The aim here is to find the biaxial strain in the (100) plane for which AlGaCo2 (P4/mmm) has a mean nearest-neighbour distance of 2.475 Å, within 0.001 Å, using PBEsol calculations in GPAW. Runs are limited to -0.8, 0, +0.8 and +1.6 %, and no intermediate settings are available.

Starting at -0.8 %, we obtain 2.458 Å. Physically, stretching a crystal usually moves its atoms apart. As the value so far is too low, the next run was made with +0.8 %, which yields 2.468 Å. The last two results define a straight line that meets the target at about +1.92 %. At +1.6 %, the nearest setting available, the value is 2.475 Å. The target value is thus reached within the tolerance, and the search ends at this point.

A summary of these runs, in the order in which they were performed, is given in the following table.

<table>
<tr><th>strain (%)</th><th>mean nearest-neighbour distance (Å)</th></tr>
<tr><td>-0.8</td><td>2.458</td></tr>
<tr><td>0.8</td><td>2.468</td></tr>
<tr><td>1.6</td><td>2.475</td></tr>
</table>